Crystals that contain phosphorus screened for a target maximum zone-centre phonon frequency without LO shift

The goal is a maximum zone-centre phonon frequency without LO shift of 1109.93 cm⁻¹, within 20.00 cm⁻¹, and the candidates are 8 crystals that contain phosphorus. Calculations with PET-MAD-S 1.6+D3(BJ) in UPET are done for one candidate at a time. The table below lists the mean nearest-neighbour distance of every candidate, taken from earlier calculations.

| candidate | structure | mean nearest-neighbour distance (Å) |
|---|---|---|
| IrPS | Pmn2_1 | 2.2508 |
| K3PS4 | I-42m | 2.4425 |
| Al2PN | P3m1 | 2.0149 |
| GaInAsP | Pmm2 | 2.4455 |
| Al2PN | P-6m2 | 2.0851 |
| AsPBr4N2 | Cm | 1.9341 |
| LuAgPF | R3m | 2.4045 |
| RuAsP | Pmn2_1 | 2.3384 |

Among crystals that contain phosphorus, a larger mean nearest-neighbour distance has mostly gone together with a lower maximum zone-centre phonon frequency without LO shift in earlier results, and the search uses this to choose the next candidate.

First, K3PS4 is calculated, giving 536.19 cm⁻¹.

This is too low, so the next candidate has a smaller mean nearest-neighbour distance: Al2PN (P3m1), whose mean nearest-neighbour distance is 2.0149 Å. It gives 771.94 cm⁻¹.

Since the value is too low, the next choice is AsPBr4N2, with a smaller mean nearest-neighbour distance of 1.9341 Å. The result is 1103.47 cm⁻¹.

That value is close enough to 1109.93 cm⁻¹, so this crystal is the one sought, found after three runs.